Searching crystals of space group C2/m for a wanted maximum zone-centre phonon frequency without LO shift

The question was which of 11 crystals of space group C2/m had a maximum zone-centre phonon frequency without LO shift of 371.72 cm⁻¹, within 30.00 cm⁻¹. We calculated the maximum zone-centre phonon frequency without LO shift one candidate at a time, with HSE06 in the unnamed plane-wave code.

The table below lists the known mean atomic mass of each candidate.

| candidate | mean atomic mass (u) |
|---|---|
| MgBi2O6 | 59.8 |
| In2S3 | 65.2 |
| AlWO4 | 45.8 |
| Ta4NbMo | 152.1 |
| SrW2O6 | 61.3 |
| MgP2O6 | 20.2 |
| Sc2S3 | 37.2 |
| MgSb2O6 | 40.4 |
| NbW4Mo | 154.0 |
| BaW2Se6 | 108.8 |
| MgAs2O6 | 30.0 |

The choice followed earlier results for crystals of space group C2/m. In these, the maximum zone-centre phonon frequency without LO shift was mostly lower where the mean atomic mass was higher. The search began with SrW2O6, which gave 796.86 cm⁻¹. Above the target. A crystal with a higher mean atomic mass was needed. We took BaW2Se6 (108.8 u), which gave 293.45 cm⁻¹. Below the target. A crystal with a lower mean atomic mass was needed. We took In2S3 (65.2 u), which gave 362.93 cm⁻¹. This was the crystal we were looking for. The search stopped.